Using PBEsol in the unnamed code, the share of Ni replaced by Pd was adjusted from run to run to bring the density of NiSi2 (fluorite) to 5.32 g/cm³, within 0.04 g/cm³. The available settings are limited to 0, 25, 50, 75 and 100 %.

The first run, at 75 %, gives 5.50 g/cm³. As the result exceeds the target and one run cannot indicate the way to go, a further calculation is done at 100 %, with a result of 5.67 g/cm³. A straight line through the last two runs reaches the target at about 49 %. The nearest available setting is 50 %, which gives 5.31 g/cm³. The result falls within the tolerance, which completes the search.